**Finding the biaxial strain in the (0001) plane that gives Ti3GeC2 (P6_3/mmc) a set in-plane stress**

This section looks at the in-plane stress of Ti3GeC2 (P6_3/mmc). We look for the biaxial strain in the (0001) plane where it equals 4.4 GPa, within 0.6 GPa. All runs use PBEsol in GPAW. Only the following settings are possible for the runs: -1.6, -0.8, +0.8 and +1.6 %.

The first run is at -0.8 %. It gives -3.4 GPa.

The result was too low, so the setting had to change. From physics, more stretching needs more tensile stress. This points to +0.8 %, which gave 3.3 GPa.

The result moved toward the target but fell short. We take a further step, to +1.6 %, and get 6.4 GPa.

+0.8 % and +1.6 % are neighbouring settings. Their results enclose the target of 4.4 GPa. Still, both miss the tolerance. The nearer result is for +0.8 %, at 3.3 GPa. A straight line between them meets the target at about +1.08 %.